### Density of FeCo3Ni3Pt (P4mm) as a function of biaxial strain in the (001) plane: locating a target value

The question addressed here is which biaxial strain in the (001) plane gives FeCo3Ni3Pt (P4mm) a density of 11.083 g/cm³, to within 0.004 g/cm³. Runs are carried out with EAM in LAMMPS. Runs may be carried out at -1.5, -1, -0.5 and 0 %, and at no other settings.

The search begins at 0 %, where the value is 11.061 g/cm³.

It is known that stretching a crystal usually lowers its density. With the present value too low, the search therefore moves to -0.5 %, which returns 11.085 g/cm³.

The result is within tolerance, which concludes the search.

By interpolation between the calculated points, the value would equal 11.083 g/cm³ at roughly -0.458 %.